## Crystals that contain aluminium screened for a target band gap

Which of 13 crystals that contain aluminium has a band gap of 1.3 eV, to within 0.1 eV? Candidates are calculated one after another with PBEsol in GPAW. The crystal structures had been relaxed with PBE before these calculations were performed.

The mean atomic mass of each candidate is already known and is listed below.

```
candidate     structure  mean atomic mass (u)
SrAl2Si2          P-3m1                  39.6
AlCoCu             P3m1                  49.8
Al7InAs3P5           Cm                  42.7
BaZrAl2O6         I-42m                  37.9
AlInSb2N4          P3m1                  55.2
AlGa4InSb6         P3m1                  95.9
AlGaO3              R3m                  28.9
AlInO3              R32                  38.0
AlFeN2O8             C2                  19.9
Li2AlInW4O16         C2                  47.8
AlGa4InN6          P3m1                  42.1
AlGa2N3           P-3m1                  34.7
Y2ScAlO6             Cm                  34.6
```

For crystals that contain aluminium, previous results show a tendency for the band gap to be smaller where the mean atomic mass is higher. This is used to guide the search.

The first candidate is AlGa4InSb6, whose band gap comes out as 0.0 eV.

Too low. The search turns to AlInSb2N4, whose mean atomic mass of 55.2 u is lower, and finds 0.0 eV.

With the value too low, AlInO3 is chosen next for its lower mean atomic mass of 38.0 u. The calculation returns 2.2 eV.

Linear estimation from the two latest results points to a mean atomic mass near 45.0 u. The remaining candidate closest to this is Al7InAs3P5 (42.7 u), for which the result is 1.4 eV.

The result is within the tolerance, and the search ends with this crystal.